## Matching a target minimum direct gap within crystals of space group P2/m

The question here is which of 15 crystals of space group P2/m has a minimum direct gap of 0.809 eV, within 0.060 eV. We calculate the minimum direct gap for one candidate at a time with LDA in VASP.

For each candidate, the mean nearest-neighbour distance is already known from earlier calculations:

```
candidate   mean nearest-neighbour distance (Å)
HfTi3O8                                    1.95
AlInCu2O4                                  1.86
CuSbBr4                                    2.61
Si3Ge                                      2.35
HfSi3O8                                    1.80
Sc8AlInN10                                 2.18
YAlGa2N4                                   2.07
AlCdS2Cl                                   2.42
ScInCu2O4                                  1.88
PtSnS4                                     2.41
FeRuSe4                                    2.35
ZrHf3O8                                    2.06
ZrTi3O8                                    1.95
CuSbI4                                     2.81
YScAl2N4                                   2.13
```

For crystals of space group P2/m, earlier results suggest that the mean nearest-neighbour distance and the minimum direct gap tend to move in opposite directions: a larger mean nearest-neighbour distance mostly means a smaller minimum direct gap. That guides which candidate to try. The first candidate is PtSnS4, and its minimum direct gap comes out as 0.899 eV. Too high, so the next candidate should have a larger mean nearest-neighbour distance. We take AlCdS2Cl (2.42 Å) and get 1.562 eV. The result for AlCdS2Cl moved away from the target, against the rule of thumb, so the mean nearest-neighbour distance is not all that counts here. We carry on with the search. To bring the value down, we choose a crystal with a larger mean nearest-neighbour distance, namely CuSbBr4 (2.61 Å). The result is 0.804 eV. This is close enough to the target of 0.809 eV, so the search ends with this crystal after three runs.